The search covers 11 crystals of two elements and looks for a minimum direct gap of 3.2 eV within 0.2 eV. Each candidate is calculated in turn with rVV10 in VASP. From earlier calculations, the candidates have the following values of volume per atom:

```
candidate  structure  volume per atom (Å³)
SiTe2         P2_1/c                 33.97
SnS2          P6_3mc                 23.64
SnTe            Pnma                 34.28
HfS2       CdI2 type                 22.66
HfO2          Pca2_1                 11.41
CdCl2           R-3m                 25.30
Bi2Te3           R3m                 36.86
ZnS         wurtzite                 20.36
HfO2        I4_1/amd                 14.32
SiS2          P2_1/c                 22.99
AlN         wurtzite                 10.73
```

In earlier results on crystals of two elements, volumes per atom and minimum direct gaps mostly move in opposite directions, a larger volume per atom going with a smaller minimum direct gap. The search relies on this.

The search starts with HfO2 (I4_1/amd), whose minimum direct gap comes out as 4.6 eV. To lower the result, SiS2 is tried, with a larger volume per atom of 22.99 Å³. It gives 3.1 eV. The crystal therefore meets the target 3.2 eV, which completes the search.